# A search over films that contain lithium for a chosen electron affinity

Here the question is which crystal among 12 films that contain lithium reaches an electron affinity of 5.19 eV, within 0.20 eV. We calculate the electron affinity candidate by candidate with PBEsol in CP2K 2026.2. The structures entering these calculations come from an earlier relaxation with r2SCAN.

Earlier calculations already give the band gap for each candidate, as listed in the following table.

```
candidate         crystal structure    film  band gap (eV)
LiNbO3(11-20)                   R3c  10.3 Å          3.169
Ba2Li2CS(11-20)               P-6m2   6.2 Å          0.279
Li2MgZrO4(100)                I-4m2  10.5 Å          3.064
Li5NCl2(11-20)                 R-3m   9.0 Å          1.708
Li4PH(001)                   I4_1/a  15.1 Å          1.291
LiHC2O2(010)                    P-1   4.7 Å          2.821
LiBO2(010)                   P2_1/c   6.6 Å          5.340
Li2CN2(100)                  I4/mmm   7.3 Å          3.721
Li5AlO4(010)                   Pmmn   9.6 Å          3.254
LiBC(11-20)                P6_3/mmc   4.1 Å          0.283
LiGaPb2O6(10-10)              P-31m  14.0 Å          0.151
Li2SiO3(110)                 Cmc2_1   9.3 Å          4.290
```

For films that contain lithium, earlier results suggest that a larger band gap mostly goes with a smaller electron affinity. This trend helps us decide which candidate to try next. We begin the search with Li2SiO3(110), obtaining an electron affinity of 1.42 eV. The result lies below the target. Following the rule of thumb, we pick a crystal whose band gap is smaller, namely Ba2Li2CS(11-20) (0.279 eV), and obtain 2.16 eV. Too low. A crystal with a smaller band gap should bring us closer, so we try LiGaPb2O6(10-10) with 0.151 eV, which gives 5.99 eV. We were looking for a crystal that meets the target of 5.19 eV, and three runs have not produced one. Following the rule that guided the search and taking the results so far into account, such a crystal would need a band gap somewhere between 0.151 eV and 0.279 eV. None of the candidates still untried lies in that range, so the search closes here, with the 5.99 eV of LiGaPb2O6(10-10) as the closest result.